## Adjustment of thickness of a hydrogen-capped film with (001) faces to obtain a given minimum direct gap in SiGe (Pmma)

Calculations with PBE in GPAW are used to identify the thickness of a hydrogen-capped film with (001) faces that brings the minimum direct gap of SiGe (Pmma) to 1.90 eV, within 0.06 eV. Calculations can be performed only at the following settings: 5.6, 11.2, 16.8 and 22.4 Å.

The search begins at 22.4 Å, where the result is 0.72 eV. A result below the target at the outermost setting leaves only one direction open for the search. The calculation proceeds to 11.2 Å, which gives 1.16 eV. The last run approached the target but did not reach it. Continuing in the same direction, a calculation at 5.6 Å returns 1.88 eV. The target is thereby reached within the tolerance, and the search closes after three runs.